Here is a search problem. Which of these 14 crystals of space group C2/m that contain oxygen has a volume per atom of 12.2 Å³ to within 0.2 Å³? We answer it with UPET 0.3.1 at the PET-OMat-S level, one candidate after another. The table below gives the mean atomic mass of each candidate, which is known beforehand.

| candidate | mean atomic mass (u) |
|---|---|
| Al2NiCu3O6 | 33.27 |
| Zr3HfO8 | 48.35 |
| In2O3 | 55.53 |
| HfV2IrO8 | 50.05 |
| Li2VGaO4 | 24.82 |
| Zn2CuSnO4 | 47.13 |
| SiO2 | 20.03 |
| InCo2CuO4 | 45.03 |
| Ru2PbAs2H2O10 | 42.42 |
| AlGaCu2O4 | 35.97 |
| MoPb2O5 | 73.79 |
| TaAlO4 | 45.32 |
| Li2VCrO4 | 22.60 |
| Hf3SiO8 | 57.63 |

Among crystals of space group C2/m that contain oxygen, a higher mean atomic mass has mostly gone with a larger volume per atom in earlier results, which tells us where to look. Starting with Li2VCrO4, we get 9.3 Å³. Being below the target, the result points to a higher mean atomic mass. For Ru2PbAs2H2O10 (mean atomic mass 42.42 u), the calculation gave 12.2 Å³. The calculation for Ru2PbAs2H2O10 gives 12.2 Å³, which meets the target of 12.2 Å³. In all, the search needed two runs.